The search here runs through 13 crystals that contain lead, looking for a maximum zone-centre phonon frequency without LO shift of 737.0 cm⁻¹ within 20.0 cm⁻¹. Each candidate is calculated in turn with SevenNet-l3i5, using SevenNet. For every candidate, the bulk modulus is known from previous calculations:

<table>
<tr><th>candidate</th><th>structure</th><th>bulk modulus (GPa)</th></tr>
<tr><td>SnPbBi2O6</td><td>R-3</td><td>62.16</td></tr>
<tr><td>ZrSi2PbO8</td><td>Pmmm</td><td>175.53</td></tr>
<tr><td>TaAlPb2O6</td><td>Amm2</td><td>171.04</td></tr>
<tr><td>Zr2HfPb3O9</td><td>P3m1</td><td>116.22</td></tr>
<tr><td>CsPbIF2</td><td>P4/mmm</td><td>25.39</td></tr>
<tr><td>Ti2SnPb3O9</td><td>P-3m1</td><td>121.07</td></tr>
<tr><td>MgPbSb4O12</td><td>P-31m</td><td>99.43</td></tr>
<tr><td>Si5Ge6Pb</td><td>Cm</td><td>64.56</td></tr>
<tr><td>Si7Ge3Pb2</td><td>Cm</td><td>56.31</td></tr>
<tr><td>La2HfPbO6</td><td>R-3</td><td>94.13</td></tr>
<tr><td>Al2PbC2</td><td>P-3m1</td><td>106.57</td></tr>
<tr><td>BaSn2PbO6</td><td>P4/mmm</td><td>140.50</td></tr>
<tr><td>ZnPbPF</td><td>P4/nmm</td><td>67.55</td></tr>
</table>

Earlier results for crystals that contain lead show that those with a higher bulk modulus mostly have a higher maximum zone-centre phonon frequency without LO shift as well, which helps guide the choice. A calculation for SnPbBi2O6 opens the search and yields 542.2 cm⁻¹. Below the target, then. Next in line is MgPbSb4O12, chosen for its higher bulk modulus of 99.43 GPa, and it gives 648.8 cm⁻¹. A straight line through the last two results puts the target at a bulk modulus of about 130.27 GPa. Of the candidates left, Ti2SnPb3O9 comes nearest (121.07 GPa), and it gives 768.8 cm⁻¹. The last two points suggest, along a straight line, a bulk modulus near 115.34 GPa. Among those left, Zr2HfPb3O9 is closest at 116.22 GPa, and its result is 750.8 cm⁻¹. This is the crystal the search was looking for, found after four runs.